Which of 9 sheets that contain chlorine has an ionisation energy of 6.837 eV, within 0.070 eV? We calculate the ionisation energy with r2SCAN in VASP, one candidate at a time. The structures used here were relaxed beforehand with PBE+D3(BJ), another method. Here is the band gap for each candidate, as found in earlier calculations.

| candidate | form | band gap (eV) |
|---|---|---|
| VClO | 2 layers | 0.145 |
| MnPbI2Cl2 | 2 layers | 2.899 |
| NaBiCl4 | 2 layers | 3.146 |
| LiGaCl4 | 3 layers | 3.804 |
| AlClO | 3 layers | 6.679 |
| ZrTiN2Cl2 | 2 layers | 1.362 |
| ZrNCl | 3 layers | 2.090 |
| MgCdCl4 | 2 layers | 4.796 |
| MgCl2 | single layer | 7.005 |

When we look at earlier results for sheets that contain chlorine, a larger band gap tends to go with a higher ionisation energy. That gives us a sensible way to choose. First up is VClO, for which we obtain 5.577 eV. We are below the target, so we go to NaBiCl4, whose band gap of 3.146 eV is larger. This gives 7.849 eV. If the band gap and the result were linked by a straight line, the target would sit at about 1.809 eV. We choose ZrNCl, whose band gap of 2.090 eV is closest, and get 6.838 eV. This crystal matches the target closely enough, and the search is complete.